Target: an effective hole mass of 0.929 mₑ ± 0.007 mₑ for WMoSe4 (P-6m2). Setting varied: biaxial strain in the (0001) plane. Method: GLLB-SC, run in GPAW. Relaxation of the structures was done first, with PBE+D3(BJ). Only the settings -1, 0, +1 and +2 % are available for runs.

At +2 % the first run gives 0.818 mₑ. With the first run at the edge of the range already too low, the remaining candidates all lie on one side. The next is 0 %, with 0.925 mₑ. The target 0.929 mₑ is met within the tolerance, and the search ends.